This section asks which pressure gives TiPtTe4 (P2/m) a lattice parameter a of 5.93 Å, within 0.04 Å. Each run is an r2SCAN+D3(BJ) calculation in VASP. The calculations are limited to a fixed set of settings, namely 0, 2, 4 and 6 GPa.

Our first run is at 0 GPa and gives 6.05 Å. It is well established that pressure usually shortens the lattice parameters. With the current value too high, the sensible next choice is 4 GPa, and it yields 5.73 Å. From a linear estimate based on the last two runs, the target lies at about 1.5 GPa. Running at 2 GPa, the nearest available setting, yields 5.84 Å. Between 0 GPa and 2 GPa, which sit next to each other among the available settings, the result crosses the target of 5.93 Å. Neither one falls within the tolerance, though, so the search stops without a match. 2 GPa comes closest with 5.84 Å, and a straight line between the two would hit the target near 1.1 GPa.

The table below lists all of these runs in the order in which they were made.

```
pressure (GPa)  a (Å)
0                6.05
4                5.73
2                5.84
```